## Selecting a crystal by minimum direct gap from among crystals that contain strontium

Among 15 crystals that contain strontium, we look for one whose minimum direct gap lies within 0.10 eV of 1.36 eV. The calculations use SIESTA at the vdW-DF-cx level, one candidate at a time. The candidates and their formation energy, as found in earlier calculations, are as follows.

```
candidate        structure  formation energy (eV/atom)
Sr2TaBiO6              R-3                     −2.8803
CsSrF3                R-3c                     −3.7144
SrZr2PbO6           P4/mmm                     −3.1318
SrTi2PbO6           P4/mmm                     −3.0619
Sr3SeO2             I4/mmm                     −2.5497
SrCaSn2O6           P4/mmm                     −2.2625
Sr2PH                 P3m1                     −0.9144
SrMgGe        half-Heusler                     −0.5127
Sr3SiSe               P3m1                     −0.9338
SrHf2PbO6           P4/mmm                     −3.2067
Sr2ZnCu2S2O2        I4/mmm                     −1.7181
SrCaHf2O6           P4/mmm                     −3.5486
BaSrTi2O6             Amm2                     −3.5134
BaSrHf2O6             Amm2                     −3.7462
BaSrHf2O6           P4/mmm                     −3.6489
```

For crystals that contain strontium, earlier calculations indicate that a smaller minimum direct gap mostly accompanies a higher formation energy. The candidates are ranked accordingly. We begin with SrZr2PbO6, which gives 3.05 eV. As the value exceeds the target, a crystal with a higher formation energy is chosen next. This is Sr2ZnCu2S2O2, at −1.7181 eV/atom, and the result is 1.35 eV. That matches the target within the tolerance, and the search stops.